### Finding the strain along [001] under uniaxial stress at which RuAs (Pnma) reaches a target density of states near the Fermi level

We sought the strain along [001] under uniaxial stress at which the density of states near the Fermi level of RuAs (Pnma) reaches 0.682 states/eV per atom, within 0.010 states/eV per atom, using SCAN calculations in GPAW. Each structure had been relaxed with r2SCAN before the present calculations. Within this study, runs can be made at -3, -2, -1 and 0 % and at no other setting.

We started at 0 %, which gives 0.649 states/eV per atom.

-2 % was tried next, because the first run, made at the end of the range of settings, gave a value that was too low and left candidates on one side only. It gave 0.739 states/eV per atom.

From a straight line through the two most recent points, the target lies at roughly -0.7 %. At -1 %, the closest setting available, we obtain 0.680 states/eV per atom.

The result agrees with the target of 0.682 states/eV per atom within the tolerance, so the search stopped here.